**Biaxial strain in the (001) plane required for a target minimum direct gap in AlAs (zinc blende)**

The aim is to find the biaxial strain in the (001) plane at which AlAs (zinc blende) has a minimum direct gap of 1.86 eV, to within 0.01 eV. Calculations were performed with PBE using Quantum ESPRESSO. Results exist for the settings -3, -2, -1 and 0 % only. Intermediate settings were not computed.

Starting at -2 %, the value obtained is 1.83 eV. As the result falls short of the target and its dependence is not yet known, a further run is made at 0 %. It gives 1.73 eV.

On a straight line through the last two results, the target lies at approximately -2.6 %. At -3 %, the closest available setting, the value is 1.86 eV. As the result falls within the tolerance, the search is complete.

For reference, every run described above is collected in the table below, in chronological order.

```
strain (%)  minimum direct gap (eV)
-2                             1.83
0                              1.73
-3                             1.86
```